Target: a band gap of 0.747 eV (within 0.070 eV) for MgZnSeS (P3m1). The share of Mg replaced by Cd is varied and each setting is calculated with PBE in the unnamed code. Calculations are available only at 0, 33.3, 66.7 and 100 %.

The search begins at 100 % with a result of 0.596 eV.
A value below the target at the end of the range leaves only one direction open. The run with 66.7 % comes next and gives 0.970 eV.
Neither 66.7 % nor 100 %, two neighbouring settings, gives a result within the tolerance, although the target of 0.747 eV lies between them. Setting 100 % is closer, with 0.596 eV. The target would be reached at about 87 % on a straight line between the two.